Goal: a band gap of 2.076 eV, within 0.100 eV, among 8 films with (010) faces. One candidate per run, calculated with r2SCAN+D3(BJ)-ATM in the unnamed code.

Each candidate's mean nearest-neighbour distance, as obtained in earlier calculations, is given here.

| candidate | crystal structure | film | mean nearest-neighbour distance (Å) |
|---|---|---|---|
| LaTaO4(010) | P2/c | 5.7 Å | 1.9616 |
| Na5LiC6(010) | Imm2 | 12.1 Å | 1.8704 |
| Mg3Cd2O5(010) | Immm | 6.7 Å | 2.1464 |
| ZnHg2Te2S(010) | – | 13 Å, S at the surface | 2.5407 |
| SrCa4O5(010) | C2/m | 6.8 Å | 2.2452 |
| Ta2O5(010) | Cmmm | 13.0 Å | 1.9251 |
| Sc2TaNbO8(010) | Cmmm | 3.5 Å | 2.0049 |
| Y2ScInN4(010) | C2/m | 8.4 Å | 2.2180 |

For films with (010) faces, the band gap is mostly smaller where the mean nearest-neighbour distance is larger, according to earlier results. The next candidate is chosen on this basis. The first candidate is LaTaO4(010), with a band gap of 4.889 eV. Next, with a larger mean nearest-neighbour distance: ZnHg2Te2S(010) (2.5407 Å), giving 0.539 eV. Since the value is too low, the next candidate is SrCa4O5(010), whose mean nearest-neighbour distance is smaller (2.2452 Å). Result: 2.600 eV. After three runs, the search stops with no crystal found. The results and the guiding rule place the required mean nearest-neighbour distance between 2.2452 Å and 2.5407 Å. None of the remaining candidates lies there, and the nearest value obtained is 2.600 eV, for SrCa4O5(010).